### Search over strain along [100] under uniaxial stress for a chosen uniaxial stress of Cu2SnS3 (Cm)

For Cu2SnS3 (Cm), the strain along [100] under uniaxial stress is sought at which the uniaxial stress comes to 0.498 GPa (within 0.100 GPa). Calculations with SevenNet-l3i5 in SevenNet were used for this. Apart from -2, -1, +1 and +2 %, no settings are accessible to the runs.

A first calculation was made at −1 %, giving −0.521 GPa. The value so far is too low. Since more stretching needs more tensile stress, the next run uses +2 %, which gives 1.091 GPa.

A linear estimate from the last two runs puts the target at about +0.9 %. The closest setting available, +1 %, was used and gives 0.541 GPa. With this, the tolerance is satisfied and the search was stopped.